Goal: a density of states near the Fermi level of 0.43 states/eV per atom, within 0.04 states/eV per atom, among 13 crystals of space group P6/mmm. Method: r2SCAN in VASP, applied to one candidate after another. The atomic positions and cells had already been relaxed with PBE.

We already know the mean atomic mass of every candidate. It is listed below:

```
candidate  mean atomic mass (u)
MgB2                       15.3
CaGa2                      59.8
LaPd5                     111.8
LaRu3Pb2                  142.8
LaCo5                      72.3
Ti                         47.9
HfCo3P2                    69.5
InC6                       26.7
LuTi5                      69.1
LaFe3Sn2                   90.6
ScRh5                      93.3
LuCo3P2                    69.0
FeGe                       64.2
```

Earlier results for crystals of space group P6/mmm show a trend. Those with a higher mean atomic mass mostly have a higher density of states near the Fermi level. We use this to guide the choice.

First candidate: LaFe3Sn2, with a density of states near the Fermi level of 0.68 states/eV per atom.

Above the target, so we move to a lower mean atomic mass. LaCo5 (72.3 u) yields 1.33 states/eV per atom.

The result for LaCo5 moved away from the target, against the rule of thumb. So the mean atomic mass is not all that counts. The search continues. We are above the target. We pick a crystal with a lower mean atomic mass. That is MgB2, with 15.3 u, and it gives 0.22 states/eV per atom.

The linear estimate from the last two results is a mean atomic mass of about 26.1 u. Among the remaining candidates, InC6 is nearest, with 26.7 u. The result is 0.20 states/eV per atom.

This goes against the rule of thumb: InC6 lies further from the target. The mean atomic mass alone does not decide the outcome. We go on. We are below the target. We pick a crystal with a higher mean atomic mass. That is CaGa2, with 59.8 u, and it gives 0.43 states/eV per atom.

The target was 0.43 states/eV per atom. This crystal meets it, so the search stops here.